# Screening crystals of space group I-4m2 for a target density of states near the Fermi level

Which of 12 crystals of space group I-4m2 has a density of states near the Fermi level of 0.363 states/eV per atom, within 0.020 states/eV per atom? The density of states near the Fermi level is calculated for one candidate at a time with PBEsol in VASP 6.6.1. The table below lists the volume per atom of each candidate, taken from previous calculations.

```
candidate    volume per atom (Å³)
YCoAgB2                    12.324
BaMgAl3                    24.446
YFeNiSi2                   14.408
Ge2SnPb2C                  25.944
Zn4SbBr2N                  19.133
FeCoNi2                    10.569
AlIn2SbN2                  18.152
CaCoNiP2                   13.688
Cu2AgPt                    13.684
CoNi2Si3Ge3                13.829
Si7Pb3                     25.195
In2SnSe4                   25.619
```

Among crystals of space group I-4m2, a larger volume per atom has in earlier results mostly gone together with a lower density of states near the Fermi level. The search makes use of this tendency. In2SnSe4 is calculated first. Its density of states near the Fermi level is 0.255 states/eV per atom. Since the value falls short of the target, the next candidate has a smaller volume per atom. This is BaMgAl3 (24.446 Å³), which yields 0.358 states/eV per atom. Since the value is sufficiently close to the target of 0.363 states/eV per atom, this is the crystal that was being looked for. The search required two runs.